For NbSi2C3 (I-4m2) we set out to find the strain along [001] under uniaxial stress at which its volume per atom reaches 11.474 Å³, within 0.005 Å³, by calculation with PBEsol in VASP. Only the settings -3, -2, -1 and 0 % were available for runs, and no values between them have been computed.

At 0 %, the first calculation returned 11.579 Å³. Since stretching a crystal usually gives it more volume, and the value found so far was too high, the search shifted to −2 %, where the result was 11.508 Å³.

A straight line through the last two runs reaches the target at about −3.0 %. The nearest available setting is −3 %, and the run there gave 11.476 Å³. Since this is within the tolerance, the search was complete.

To close this part of the report, the table below sets out each run in the order in which it was made.

```
strain (%),volume per atom (Å³)
0,11.579
-2,11.508
-3,11.476
```